The question is at which biaxial strain in the (001) plane the density of TiCoSb (half-Heusler) reaches 7.73 g/cm³, within 0.02 g/cm³. I answered it with LDA calculations in SIESTA. Calculations can only be done at 0, +0.8, +1.6 and +2.4 %.

The first run, at 0 %, gives 7.85 g/cm³. So far the value is too high. The next setting follows from the fact that stretching a crystal usually lowers its density, which points to +1.6 %. Its result is 7.68 g/cm³. A linear estimate from the last two points puts the target near +1.13 %. The closest setting that can be run is +0.8 %, and it gives 7.77 g/cm³. The target of 7.73 g/cm³ lies between the results for the neighbouring settings +0.8 % and +1.6 %, but neither is within the tolerance. The closer one is +0.8 %, at 7.77 g/cm³. A straight line between the two results reaches the target at about +1.16 %.

For reference, this is the full list of runs, in the sequence they were carried out:

| strain (%) | density (g/cm³) |
|---|---|
| 0 | 7.85 |
| 1.6 | 7.68 |
| 0.8 | 7.77 |